To find a crystal with a linear thermal expansion coefficient at 300 K of 25.9 ×10⁻⁶/K (within 0.6 ×10⁻⁶/K) among 12 crystals of space group R-3m, I ran PET-OMAD-S calculations in UPET, one candidate after another.

From earlier calculations, the bulk modulus of each candidate is as follows:

```
candidate  bulk modulus (GPa)
As                         53
ZrNb2B6                   252
Zr2NbB6                   223
BaHgO2                     50
TaNb2B6                   258
Zr2TaB6                   230
KLaO2                      98
TlSbTe2                    34
TiV2B6                    252
Zr2VB6                    242
InAlN2                    200
LaOF                      111
```

Earlier results for crystals of space group R-3m show that those with a higher bulk modulus mostly have a smaller linear thermal expansion coefficient at 300 K, and I used that to guide the choice. The search began with ZrNb2B6, giving 6.5 ×10⁻⁶/K. That is too low, so the next candidate had a lower bulk modulus: TlSbTe2, at 34 GPa. It gave 25.6 ×10⁻⁶/K. So this is the crystal in question, and the search ended after two runs.